Aim: among 10 crystals that contain lanthanum, find one with a density of states near the Fermi level of 0.275 states/eV per atom (tolerance 0.040 states/eV per atom). Each candidate is calculated in turn with rev-vdW-DF2, using VASP.

Volume per atom for each candidate, from earlier calculations:

| candidate | structure | volume per atom (Å³) |
|---|---|---|
| LaAl3Pd | I4mm | 20.36 |
| LaCoSO2 | Pmm2 | 14.84 |
| LaCd | CsCl type | 29.65 |
| LaNi2Si2 | I4/mmm | 16.24 |
| LaCl | R-3m | 32.12 |
| LaZn3 | Cu3Au type | 21.92 |
| LaNi2As2 | I4/mmm | 17.24 |
| LaMnO3 | cubic perovskite | 11.55 |
| LaNi2Sn2 | I4/mmm | 20.77 |
| LaAl3Pt | I4mm | 20.34 |

Past results for crystals that contain lanthanum: where the volume per atom is larger, the density of states near the Fermi level is mostly higher too. Choosing candidates on that basis.

First candidate: LaAl3Pt, density of states near the Fermi level 0.502 states/eV per atom. Too high, so next a crystal with a smaller volume per atom: LaNi2As2 (volume per atom 17.24 Å³), which gives 0.457 states/eV per atom. Since the last result is too high, tried LaCoSO2 (a smaller volume per atom, 14.84 Å³) and got 0.609 states/eV per atom. The result for LaCoSO2 moved away from the target, against the rule of thumb, so volume per atom is not all that counts. Carrying on. Since the last result is too high, tried LaMnO3 (a smaller volume per atom, 11.55 Å³) and got 0.249 states/eV per atom. This is the crystal sought (target 0.275 states/eV per atom). Search stopped after four runs.